Locating a crystal with a specified density among crystals of space group R-3

This search aimed to find, among 10 crystals of space group R-3, one whose density came within 0.100 g/cm³ of 7.076 g/cm³. Each candidate was calculated in turn with rSCAN using VASP 6.6.1.

The table below gives the mean atomic mass of every candidate, which was known beforehand.

| candidate | mean atomic mass (u) |
|---|---|
| CaSnB2O6 | 27.6 |
| CaSnO3 | 41.4 |
| Ti2SnPbO6 | 51.8 |
| Mn3WO6 | 44.5 |
| Al2O3 | 20.4 |
| Ba2LaSbO6 | 63.1 |
| La2SnPbO6 | 70.0 |
| Li2MgC2O6 | 14.4 |
| La2ScAlO6 | 44.6 |
| MgAg2C2O6 | 32.7 |

In selecting candidates, I relied on the trend found earlier for crystals of space group R-3: those with a higher mean atomic mass mostly showed a higher density. Starting with Al2O3, the density was found to be 3.822 g/cm³. The result was too low. A candidate with a higher mean atomic mass was therefore chosen, Ba2LaSbO6 at 63.1 u, and it gave 6.529 g/cm³. The value fell short of the target, and La2SnPbO6, whose mean atomic mass of 70.0 u was higher, was calculated next. It gave 7.289 g/cm³. The search ended without a match. Based on the results and the rule that guided the search, the wanted crystal should have had a mean atomic mass between 63.1 u and 70.0 u, but none of the untried candidates fell in that range. The closest result was that of La2SnPbO6, at 7.289 g/cm³.